Setting the change in volume per atom of Al2Ga2SbAs3 (Fmm2) by pressure

For Al2Ga2SbAs3 (Fmm2), which pressure gives a change in volume per atom of -3.7 % within 0.2 %? Calculations with GFN1-xTB in tblite answer this. We can run at 1, 2, 3 and 4 GPa and at no other setting.

Run 1 at 1 GPa gives -1.6 %. Too high on the first run, which used an end setting. The remaining settings all lie on one side. Next: 2 GPa. Result: -3.2 %. Moving the right way, but not yet there. Next run: 3 GPa. It gives -4.4 %. The search ends without a match. 2 GPa and 3 GPa are neighbours, and their results bracket -3.7 %. Both miss the tolerance. The closest is 2 GPa at -3.2 %. Linear interpolation puts the target near 2.4 GPa.